This page tracks a search: what strain along [0001] under uniaxial stress brings the band gap of BaTiO3 (R3m) to 3.89 eV, to within 0.02 eV? The calculations use HSE06 in PySCF 2.15.1. We relax the crystal structures with PBE before these calculations. Only -2, -1, 0, +1 and +2 % are available as settings for the runs.

Our first run uses 0 % and returns 3.97 eV.

Since the value is too high and one point gives no direction, we add a run at -1 %, which yields 3.89 eV.

That is close enough to the target of 3.89 eV, and the search ends.